### The thickness of a film with (100) faces required for a target band gap in GaTlSe2 (I4/mcm)

We sought the thickness of a film with (100) faces at which the band gap of GaTlSe2 (I4/mcm) reaches 0.40 eV within 0.02 eV, using LDA calculations in VASP. Calculations are available only at the following settings: 3.9, 7.8, 11.7 and 15.6 Å.

The first run, at 7.8 Å, gives 0.75 eV.

This lies above the target. A second run at 15.6 Å, needed to determine the direction of change, yields 0.40 eV. The tolerance is thus satisfied, and the search terminates after two runs.